This report tracks a search: we vary the biaxial strain in the (001) plane for NiRu3 (Pmmm) until its volume per atom reaches 13.42 Å³ within 0.03 Å³, calculating with MACE-MPA-0 in MACE. At present the workflow accepts just the settings -1, 0, +1 and +2 %.

The first run, at +2 %, gives 13.62 Å³. The last run leaves the value too high. It is known that stretching a crystal usually gives it more volume. Accordingly, the next run takes 0 %, giving 13.27 Å³. By a linear estimate, the target lies at about +0.9 %. The run at +1 %, the nearest available setting, gives 13.44 Å³. This lies within the tolerance, and the search closes after three runs.